### The pressure required for a prescribed mean nearest-neighbour distance in HfSnPb2O6 (I4mm)

The aim is to find the pressure at which the mean nearest-neighbour distance of HfSnPb2O6 (I4mm) equals 2.157 Å to within 0.001 Å. I use SevenNet-0 calculations carried out with SevenNet. Only the settings 0, 2, 4 and 6 GPa could be computed, so the answer has to be chosen from among them.

My first run, at 0 GPa, gives 2.166 Å. At this point my result was too high. It is known that pressure usually brings the atoms closer together, so the next setting I chose was 4 GPa, and it yielded 2.153 Å. A linear estimate from the last two points gives about 2.8 GPa. I therefore run at 2 GPa, the nearest available setting, and get 2.159 Å. I end this search without a suitable setting. The target of 2.157 Å falls between the results of the neighbouring settings 2 GPa and 4 GPa, and both lie outside the tolerance. The better of them is 2 GPa, giving 2.159 Å. A straight-line estimate between them puts the target near 2.7 GPa.